**Which strain along [100] under uniaxial stress gives In2Cd3GeO8 (Cm) the wanted minimum direct gap**

At which strain along [100] under uniaxial stress does In2Cd3GeO8 (Cm) have a minimum direct gap of 0.665 eV, within 0.004 eV? The calculations below, done with PBE in CP2K 2026.2, answer this. The geometries come from a prior relaxation with LDA. The available settings for runs are -3, -2, -1 and 0 %, and no others.

I started at 0 %, which gives 0.608 eV.

With the first run at the limit of the range giving a value that was too low, every remaining setting lies on one side of it. Next in line was -2 %, which gave 0.667 eV.

This lies within the tolerance of the target, which ends the search.

By interpolation, the exact target of 0.665 eV lies at about -1.93 %.